To identify the strain along [111] under uniaxial stress giving a minimum optical phonon frequency of 323.8 cm⁻¹ (tolerance 0.9 cm⁻¹) for CoSi2 (fluorite), we performed PBEsol calculations in VASP 6.6.1 at several settings. Runs are available at -1.2, 0, +1.2 and +2.4 % and at no other settings.

Starting at +1.2 %, we obtain 332.9 cm⁻¹. As the result lies above the target and one point alone does not show which way to proceed, we tried −1.2 % next, obtaining 342.9 cm⁻¹. From the last two runs, a linear estimate puts the target at approximately +3.4 %. At +2.4 %, the closest available setting, the value is 324.0 cm⁻¹. With the target of 323.8 cm⁻¹ now matched within the tolerance, the search ends after three runs.